Search for a given maximum atomic spin moment among crystals that contain selenium

The question was which of 11 crystals that contain selenium had a maximum atomic spin moment of 1.707 μB, within 0.200 μB. The maximum atomic spin moment was calculated for one candidate at a time with PBEsol in VASP.

Earlier calculations had given the mean nearest-neighbour distance for each candidate, listed in the table below.

```
candidate               mean nearest-neighbour distance (Å)
CrCdTeSe (R3m)                                        2.594
V2TeSe (P-6m2)                                        2.608
Ba2Fe2Se2Cl2O (I4/mmm)                                2.643
AlMo4Se8 (F-43m)                                      2.435
Sr2NiMoSe6 (Fm-3m)                                    2.603
Mn4PbTe4Se (R3m)                                      2.670
Cr2SeO (R-3m)                                         2.318
CaMn2Se3 (P-3m1)                                      2.719
RuPbSeO3 (Amm2)                                       2.075
Li2FeSe3 (C2/m)                                       2.463
Nb3NiSe6 (P6_322)                                     2.492
```

For crystals that contain selenium, earlier results indicated that the maximum atomic spin moment was mostly larger where the mean nearest-neighbour distance was larger. This rule guided the search.

1. The first candidate was Ba2Fe2Se2Cl2O, whose maximum atomic spin moment came out as 3.435 μB.
2. A candidate with a smaller mean nearest-neighbour distance was needed because the result was too high. AlMo4Se8, with 2.435 Å, gave 0.173 μB.
3. A straight line through the last two results put the target at a mean nearest-neighbour distance of about 2.533 Å. Of the remaining candidates, Nb3NiSe6 came nearest, at 2.492 Å, and it gave 0.492 μB.
4. The result was too low, so a crystal with a larger mean nearest-neighbour distance was taken next: V2TeSe, whose mean nearest-neighbour distance is 2.608 Å. It gave 1.811 μB.

As this crystal met the target of 1.707 μB, it was taken as the result of the search.